**Finding a suitable elastic constant C44 among crystals of space group P-3m1**

This example searches 8 crystals of space group P-3m1 for an elastic constant C44 of 154.3 GPa, within 7.0 GPa. Using UPET with PET-OMat-S, we calculate the candidates one by one.

The table below lists the formation energy of each candidate, taken from earlier calculations.

| candidate | formation energy (eV/atom) |
|---|---|
| ZnPb2Te2Se | −0.3713 |
| CuPtSn2 | −0.3240 |
| ZrMo5N6 | −0.4152 |
| ZrW2N3 | −0.4975 |
| Ta2MoC3 | −0.3797 |
| HfTi2CN2 | −1.5228 |
| In3Ag5 | 0.0408 |
| Mn2Pd | 0.0551 |

The choice is guided by earlier results for crystals of space group P-3m1. In these, a higher formation energy mostly comes with a lower elastic constant C44.

Our first choice is CuPtSn2, and its elastic constant C44 turns out to be 38.0 GPa. Below the target: a lower formation energy is needed, and HfTi2CN2, at −1.5228 eV/atom, gives 172.2 GPa. This is above the target. A higher formation energy should help. ZrMo5N6 has a formation energy of −0.4152 eV/atom, and its result is 151.6 GPa. With this result the search ends: this crystal is the one that was looked for.